The question: at which biaxial strain in the (001) plane does the volume per atom of CdHgTeS (Pmm2) reach 28.792 Å³, within 0.040 Å³? We answer it with Stillinger-Weber calculations in LAMMPS. Runs are possible only at -1, 0, +1 and +2 %.

At 0 %, the first run gives 29.066 Å³.

The value so far is too high. Since stretching a crystal usually gives it more volume, the next setting is -1 %. It gives 28.802 Å³.

That is close enough to 28.792 Å³. We stop here.